This search asks at which shear strain between [11-20] and [1-100] Al3SbAs2 (P3m1) reaches a minimum direct gap of 0.596 eV, within 0.010 eV. GPAW with PBEsol supplies the values. The available runs use 0, +1.5, +3 and +4.5 %, and nothing lies in between.

A first run at 0 % returns 0.662 eV. The search starts at the end of the available range, but the value there is too high. As a result, every remaining candidate lies on one side, and +1.5 % comes next. It yields 0.595 eV. This lies within the tolerance, so the search stops after two runs.